A target band gap among crystals of three elements

For 12 crystals of three elements, LDA calculations in GPAW determine the band gap one crystal at a time until one matches 0.905 eV within 0.090 eV. The calculations start from structures already relaxed with HSE06.

The mean atomic mass is available in advance for every candidate and appears in the table below.

```
candidate         mean atomic mass (u)
ZnSiAs2 (I-42d)                     61
CdPbO3 (R-3)                        74
BaTiO3 (Amm2)                       47
Zn6TeS5 (P31m)                      57
AlAgS2 (P3m1)                       50
MgSiP2 (I-42d)                      29
Ag2MoO4 (spinel)                    54
Pb3TeSe2 (P2/m)                    151
InCuTe2 (I-42d)                    108
NaBF4 (Cmcm)                        18
In2GeTe (I-42d)                    107
Ba2SrS3 (Immm)                      76
```

Earlier results for crystals of three elements show that those with a higher mean atomic mass mostly have a smaller band gap. This guides the choice among the candidates.

Ag2MoO4 comes first and gives a band gap of 1.794 eV.

To bring the value down, the next candidate is CdPbO3, with a higher mean atomic mass of 74 u. It gives 0.000 eV.

The last two results, joined by a straight line, point to a mean atomic mass of about 64 u. Of the candidates left, ZnSiAs2 lies closest with 61 u. It gives 0.955 eV.

That matches the target of 0.905 eV within the tolerance, and the search ends after three runs.